The question is at which volume per atom the pressure of ZrH2 (fluorite) reaches -0.6 GPa, within 0.7 GPa. We answer it with PBEsol calculations in the unnamed code. For this question, the choice is limited to 8.82, 8.849, 9.067, 9.189 and 9.768 Å³, since those are the only settings at which runs are possible.

Starting at 8.82 Å³, we obtain 3.1 GPa. At this point the result is too high. It is known that a smaller volume means a higher pressure. Following that, the next run uses 9.067 Å³, and the value there is -1.0 GPa.

This is acceptably close to the target of -0.6 GPa, so the search is complete. By interpolation between the runs, the value would hit -0.6 GPa exactly at roughly 9.0429 Å³.